The question for Ta2NbN3 (P-6m2) is which strain along [1-100] under uniaxial stress puts its transverse strain at -0.183 %, allowing 0.030 % either way. We find out with PBE calculations in VASP 6.6.1. Calculations were possible only at -1.6, -0.8, +0.8 and +1.6 %.

The search begins at -0.8 %, with a result of 0.175 %. The value so far is too high. Since a crystal that is stretched in one direction usually shrinks across it, the next setting should lie on the side that corrects this, so we try +0.8 %, which gives -0.170 %. The result is within the tolerance, so the search is complete after two runs in total.